# Search among point defects in crystals that contain zirconium for a target maximum gap near the Fermi level

This section looks for a maximum gap near the Fermi level of 1.8 eV among 11 point defects in crystals that contain zirconium, with a tolerance of 0.1 eV. Calculations use r2SCAN in VASP and are done one by one.

For each candidate, the distance to the site's neighbours from earlier calculations is shown in the table.

| candidate | crystal structure | defect | mean distance to neighbours (Å) |
|---|---|---|---|
| Zr3GeO8 | I-42m | P-doped, cell of 24 atoms | 2.5222 |
| ZrSn3S8 | R-3m | Se-doped, cell of 24 atoms | 2.6790 |
| Zr3Ni3Sb4 | I-43d | 6.25% Sn | 2.5475 |
| ZrC | P6_3mc | Ga-doped, cell of 36 atoms | 2.1331 |
| Cs2ZrI6 | Fm-3m | Ti-doped, cell of 36 atoms | 2.7704 |
| Zr2HfTiO8 | I-4 | V-doped, cell of 48 atoms | 1.8260 |
| ZrHf3O8 | I-42m | Si-doped, cell of 24 atoms | 1.6773 |
| Ba2ZrTiO6 | Fm-3m | Hf-doped, cell of 40 atoms | 2.0894 |
| ZrSiGeSnO8 | Pm | 6.25% N | 2.0004 |
| ZrO2 | Pca2_1 | 12.5% N | 2.1888 |
| BaZrO3 | cubic perovskite | 12.5% Ta | 2.0247 |

Among point defects in crystals that contain zirconium, earlier results link a larger distance to the site's neighbours to a smaller maximum gap near the Fermi level in most cases. We use this to choose.

The first candidate is Si-doped ZrHf3O8. Its maximum gap near the Fermi level comes out at 4.5 eV.

To bring the value down, a crystal with a larger distance to the site's neighbours is chosen. This is P-doped Zr3GeO8 (2.5222 Å), which gives 1.0 eV.

The value is below the target, so we pick a smaller distance to the site's neighbours. ZrO2 with 12.5% N has 2.1888 Å and gives 1.8 eV.

This crystal is the one that was looked for.